Our target is a lattice parameter c of 5.93 Å for ZrSiO4 (I4_1/amd), within 0.01 Å, and the setting to vary is the pressure. Each run is a PBEsol calculation in VASP 6.6.1. Any answer has to come from a short list, since runs are available at 0, 5, 10 and 20 GPa and nowhere in between.

We begin at 0 GPa, which yields 5.99 Å. Because pressure usually shortens the lattice parameters, a value that is too high points towards 5 GPa. Running that setting yields 5.96 Å.

The linear estimate from the two latest runs is about 10.0 GPa. Running at 10 GPa, the nearest possible setting, gives 5.93 Å. That is within the tolerance, so the search stops here.